Which biaxial strain in the (0001) plane brings the mean nearest-neighbour distance of BN (P6_3/mmc) to 1.441 Å, give or take 0.004 Å? Runs with rev-vdW-DF2 in Quantum ESPRESSO settle it. The available runs cover -1.5, 0, +1.5 and +3 % and nothing in between.

Starting from +1.5 %, the calculation gives 1.472 Å. So far the result is too high, and stretching a crystal usually moves its atoms apart. That points the search toward −1.5 %, where the value becomes 1.428 Å.

The last two results, joined by a straight line, suggest about −0.6 %. At 0 %, the nearest setting on offer, the value is 1.450 Å. None of the settings works. The target of 1.441 Å lies between the values from −1.5 % and 0 %, adjacent settings that both fall outside the tolerance. Of these, 0 % is closer, with 1.450 Å. Interpolating linearly, the target corresponds to about −0.6 %.